# Screening crystals of space group P3m1 for a target volume per atom

We search 14 crystals of space group P3m1 for one with a volume per atom of 9.65 Å³ within 0.70 Å³, calculating volume per atom with PBE in CP2K for one candidate at a time. Known values of mean atomic mass for all candidates are as follows.

```
candidate   mean atomic mass (u)
TiAl                       37.42
Hf2TaC2N                   95.99
WMoC2                      75.95
BSbP2                      48.63
GeSnPbC                   102.64
LiYSeO                     47.70
NbVCN                      42.47
Cs3KPt2C4                  87.60
ZrNbCN                     52.54
AlGa5N6                    38.30
MgCdTe2                    97.98
YAuTeO                    107.37
AlIn2SbAs2                 88.04
Ta4Ge2SnC3                102.38
```

Among crystals of space group P3m1, previous calculations indicate that those with a higher mean atomic mass mostly have a larger volume per atom, which is used to select the next candidate.

The search starts with YAuTeO: 23.53 Å³.

Since the result is too high, the next candidate has a lower mean atomic mass. ZrNbCN, with 52.54 u, gives 11.83 Å³.

The last two points, taken as linear, give a mean atomic mass of about 42.32 u for the target. The nearest remaining candidate, NbVCN with 42.47 u, gives 10.14 Å³.

This crystal is therefore identified as the one sought, and no further candidates are examined.